Among 11 crystals of space group P3m1, the workflow searches for one with a formation energy of -1.4538 eV/atom within 0.0900 eV/atom. The formation energy is obtained from MACE-MPA-0+D3(BJ) calculations in MACE 0.3.16, one candidate at a time. Each candidate's mean atomic mass is already known. The table below lists these values.

```
candidate   mean atomic mass (u)
Si2SnCO8                      26
Ga2AsN                        57
Bi2TeSe                      156
HfSi2SnO8                     40
Ga7InSe8                      77
ZrHfSeS3                      74
ZrSi2SnO8                     33
BeCdSeS                       58
Ga2InN3                       49
ZrHf3Se5S3                    93
La2YScO6                      51
```

For crystals of space group P3m1, earlier results indicate that the formation energy is mostly higher where the mean atomic mass is higher. The search uses this to decide which candidate to try.

1. For the first candidate, La2YScO6, the calculation gives -3.6159 eV/atom.
2. Since the value is too low, a candidate with a higher mean atomic mass is chosen next. This is ZrHf3Se5S3, whose mean atomic mass is 93 u, and its result is -1.4965 eV/atom.

This value matches -1.4538 eV/atom within the tolerance, so this crystal is the one that was looked for.